## Determination of the biaxial strain in the (001) plane at which TiCu (P4/nmm) attains a prescribed volume per atom

It is asked at which biaxial strain in the (001) plane the volume per atom of TiCu (P4/nmm) reaches 14.427 Å³, within 0.030 Å³. The question is answered by calculations with PBE in SIESTA. The settings open to calculation are restricted to 0, +1, +2 and +3 %.

A first calculation is made at 0 %, giving 14.353 Å³.

The value obtained so far is too low. Since stretching a crystal usually gives it more volume, the next run is made at +2 %, which gives 14.610 Å³.

A straight line through the last two runs reaches the target at about +0.6 %. The nearest available setting is +1 %, which gives 14.480 Å³.

No setting meets the tolerance. The settings 0 % and +1 % are neighbours, and their results enclose the target of 14.427 Å³ without either coming close enough. Of the two, +1 % comes closest, giving 14.480 Å³. Interpolating linearly between them, the target would be reached at about +0.6 %.